# Finding the uniaxial strain along z that gives a target volume per atom for ZrS2 (CdI2 type)

For ZrS2 (CdI2 type), I searched for the uniaxial strain along z that gives a volume per atom of 20.34 Å³ within 0.04 Å³, using PBEsol in the unnamed code. The setting can only take the values -2.5, -1.5, -1, -0.5, 0, +0.5, +1, +2, +2.5 and +3 %.

First run, at +2 %: 20.88 Å³. The last value is too high, and stretching a crystal usually gives it more volume. The next setting is therefore +0.5 %, with a result of 20.58 Å³. A straight line through the last two runs hits the target at about -0.70 %. The nearest available setting is -0.5 %, which gives 20.37 Å³. This meets the target within the tolerance. Total: three runs.

Each run mentioned above is listed below, in the order it was performed.

| strain (%) | volume per atom (Å³) |
|---|---|
| 2 | 20.88 |
| 0.5 | 20.58 |
| -0.5 | 20.37 |